Finding the thickness of a film with (001) faces that gives CoPt (Pmma) a chosen maximum atomic spin moment

We look for the thickness of a film with (001) faces that gives CoPt (Pmma) a maximum atomic spin moment of 2.031 μB, within 0.005 μB, using PBEsol calculations in VASP. The available runs cover 4.6, 9.1, 13.7 and 18.2 Å and nothing in between.

At 13.7 Å, the first calculation yields 1.939 μB. The value is below the target. One point gives no direction, so we try 18.2 Å next and get 1.936 μB. The last change was in the wrong direction. A run at 4.6 Å, on the other side, yields 2.032 μB. This result falls inside the tolerance, and the search stops here.